Finding a crystal with a wanted density among crystals that contain scandium

Which of these 12 crystals that contain scandium reaches a density of 4.188 g/cm³, to within 0.200 g/cm³? To find out, we run r2SCAN+rVV10 calculations in VASP 6.6.1, one crystal after another. To guide the choice, here is the known mean atomic mass of each candidate.

| candidate | mean atomic mass (u) |
|---|---|
| Sc2TeSe2 (R3m) | 75.1 |
| ScN (NiAs type) | 29.5 |
| ScBN2 (R3m) | 20.9 |
| ScGe2BiTe5 (P3m1) | 115.2 |
| Y6ScAlN8 (P2/m) | 44.8 |
| ScSbTeSe2 (R3m) | 90.5 |
| SrSc2B2O7 (R32) | 25.9 |
| ScAgI4 (P2/m) | 110.1 |
| ScPt3 (Cu3Au type) | 157.5 |
| Sc2Ge2Te4Se (Cm) | 91.6 |
| ScNbPb2O6 (Pmm2) | 64.8 |
| ScAl3N4 (Pm-3m) | 22.7 |

In earlier results for crystals that contain scandium, the density was mostly higher where the mean atomic mass was higher. We use that to pick the next candidate.

Our first calculation is for Sc2TeSe2, with a result of 4.814 g/cm³.

Above target. Going to a lower mean atomic mass, we calculate ScNbPb2O6 (64.8 u) and get 7.837 g/cm³.

The rule of thumb did not hold for ScNbPb2O6, whose result moved away from the target. So mean atomic mass alone does not decide it. We need to come down, so we try ScBN2, whose mean atomic mass of 20.9 u is lower. The calculation gives 3.481 g/cm³.

Going by a straight line through the last two points, the target should sit at a mean atomic mass of about 28.0 u. The best match still available is ScN, with 29.5 u. Its result is 4.170 g/cm³.

Since the value is within the tolerance, this is the crystal the search was meant to find.